For CoSi2 (fluorite), the biaxial strain in the (001) plane is to be found at which the Fermi velocity comes to 7.468 ×10⁵ m/s ± 0.040 ×10⁵ m/s. Each setting is calculated with AM05 in SIESTA. We can perform runs at -4.5, -3, -1.5 and 0 %, but at no other settings.

Starting at 0 %, the result is 7.603 ×10⁵ m/s. The value obtained at the extreme setting used first is too high. This leaves only the settings on one side to be examined, beginning with -1.5 %, for which the calculation gives 7.551 ×10⁵ m/s. The last two runs, joined by a straight line, point to roughly -3.9 %. The closest setting that can be used is -4.5 %, and it yields 6.997 ×10⁵ m/s. With the target between the values at -4.5 % and -1.5 %, the next setting is -3 %, which lies between them. The result is 7.337 ×10⁵ m/s. The search ends without a match. Between -3 % and -1.5 % there is no further setting, and the target of 7.468 ×10⁵ m/s lies between their results. Neither is close enough. The nearer result belongs to -1.5 %, namely 7.551 ×10⁵ m/s. Interpolating linearly, the target would be reached at about -2.1 %.

All runs of this procedure are summarised in the following table, in chronological order.

\begin{tabular}{lr}
\hline
strain (\%) & mean Fermi velocity (×10⁵ m/s) \\
\hline
0 & 7.603 \\
-1.5 & 7.551 \\
-4.5 & 6.997 \\
-3 & 7.337 \\
\hline
\end{tabular}